This section looks for one among 11 crystals that contain sodium with a minimum direct gap of 3.34 eV, within 0.10 eV. Candidates are calculated one at a time with WC in Quantum ESPRESSO. These calculations start from structures relaxed with PBEsol.

The candidates and their known values of mean atomic mass are shown below.

```
candidate,mean atomic mass (u)
Na2BH4ClO4 (P4/nmm),13
NaNbO3 (Pnma),33
NaInS2 (R-3m),50
Na2InH4ClO4 (P4/nmm),22
NaMgAs (P4/nmm),41
Na2AlH4ClO4 (P4/nmm),15
NaMg2AlSe4 (I-42m),52
NaNbO3 (Amm2),33
NaNbO3 (Pm),33
Na2GaH4ClO4 (P4/nmm),18
NaHf2BiO6 (I-42m),68
```

Earlier results for crystals that contain sodium show that those with a higher mean atomic mass mostly have a smaller minimum direct gap. This guides the choice.

The first calculation is for NaMg2AlSe4. Its minimum direct gap is 2.42 eV. Since this is too low, NaMgAs is chosen next. Its mean atomic mass, 41 u, is lower. It gives 1.00 eV. Against the rule of thumb, NaMgAs moved the result away from the target. So the mean atomic mass is only a rough guide. The search goes on. Since the result was too low, the next candidate needed a lower mean atomic mass. I chose Na2BH4ClO4, with 13 u, and got 4.69 eV. A straight line through the last two results puts the target at a mean atomic mass of about 23 u. Of the candidates left, Na2InH4ClO4 comes nearest, at 22 u. It gives 3.41 eV. That matches the target. No further crystal needs to be checked.